**Tuning the volume per atom of AgBiO2 (R-3m) by biaxial strain in the (0001) plane**

The volume per atom of AgBiO2 (R-3m) is to reach 19.20 Å³, within 0.02 Å³, by a suitable choice of biaxial strain in the (0001) plane. Calculations with PBE+D3(BJ) in SIESTA 5.4.2 find it. We may compute the crystal at 0, +0.5, +1 and +1.5 % and at no other setting.

The first run, at 0 %, gives 18.89 Å³. The value is too low. We know that stretching a crystal usually gives it more volume, so +1 % is the setting to try, and it yields 19.11 Å³. The last two runs, joined by a straight line, meet the target at about +1.41 %. At +1.5 %, the nearest setting, the result is 19.21 Å³. Close enough to 19.20 Å³, within the tolerance. Done.